The aim was to find, among 11 crystals of three elements, a crystal whose shear modulus is 26 GPa to within 4 GPa. Each candidate was calculated separately using PET-OMat-S in UPET 0.3.1. For each candidate, the mean nearest-neighbour distance from earlier calculations is as follows.

```
candidate  structure  mean nearest-neighbour distance (Å)
ZrTiGe2       Pmn2_1                                2.655
Cr5NiTe6       P-3m1                                2.803
Mn2CoNi         Pmmm                                2.419
In2Co3Te2       R-3m                                2.565
ScIn5N6        P-4m2                                2.168
ZrNi6Si4       P-6m2                                2.322
Fe2CoPd         Pmmm                                2.530
NiPdSn2       Pmn2_1                                2.623
VWC           Pna2_1                                2.045
Sc3GaN4        P-43m                                2.054
NaPbSb        P4/nmm                                3.203
```

Earlier results for crystals of three elements show that those with a larger mean nearest-neighbour distance mostly have a lower shear modulus, and this is used to guide the choice of candidates.

The first candidate is VWC, with a calculated shear modulus of 136 GPa. That is too high, so the next candidate should have a larger mean nearest-neighbour distance: NaPbSb, at 3.203 Å. It gave 3 GPa. Too low, so Cr5NiTe6 was next, as its mean nearest-neighbour distance of 2.803 Å is smaller. The result was 24 GPa. This crystal is accordingly the one that was being looked for, and no further candidates need to be examined.